### Finding the pressure that gives AlGaIn6N8 (Pm) a target lattice parameter b

Using VASP 6.6.1 at the PBE level, we searched for the pressure giving AlGaIn6N8 (Pm) a lattice parameter b of 3.4283 Å, within 0.0050 Å. Calculations can only be run at the following settings: 0, 3, 6, 9 and 12 GPa.

The run at 0 GPa comes out at 3.4773 Å. Because pressure usually shortens the lattice parameters, a result that is too high calls for a move towards 3 GPa. That run gives 3.4510 Å. A straight line through the last two runs reaches the target at about 5.6 GPa. The nearest available setting is 6 GPa, which gives 3.4268 Å. That falls within the tolerance, which ends the search after three runs.

Every run mentioned above appears in the table that follows, listed in order of calculation.

| pressure (GPa) | b (Å) |
|---|---|
| 0 | 3.4773 |
| 3 | 3.4510 |
| 6 | 3.4268 |